Using VASP 6.6.1 with PBEsol, we search for the pressure at which InAg3 (Cu3Au type) reaches a Fermi velocity of 12.76 ×10⁵ m/s, within 0.03 ×10⁵ m/s. Calculations are available only at the following settings: 0, 2.5, 5 and 7.5 GPa.

The first run, at 0 GPa, gives 12.21 ×10⁵ m/s. Since the first run already sat at one end of the range of settings and its value was too low, the remaining candidates all lie on one side of it. Of these, 2.5 GPa comes next, and it gives 12.40 ×10⁵ m/s.

If we draw a straight line through the last two results, it meets the target near 7.2 GPa. We run at 7.5 GPa, the closest setting available, and obtain 12.77 ×10⁵ m/s. This is within the tolerance of the target, so the search ends here.